At what biaxial strain in the (110) plane does Hf2N (rutile) reach an in-plane stress of -4.20 GPa, to within 0.90 GPa? Calculations with PET-OMat-S in UPET can settle this. You can't pick an arbitrary value here. Runs are possible only at -2.4, -1.2, +1.2 and +2.4 %.

A first calculation at +2.4 % comes out at 7.61 GPa. The value so far is too high. Since more stretching needs more tensile stress, the next setting to try is +1.2 %, and that gives 3.30 GPa.

Fitting a straight line to the last two runs suggests -0.9 %. The closest setting on offer is -1.2 %, and the result is -4.73 GPa. That is within the tolerance, so the search stops here.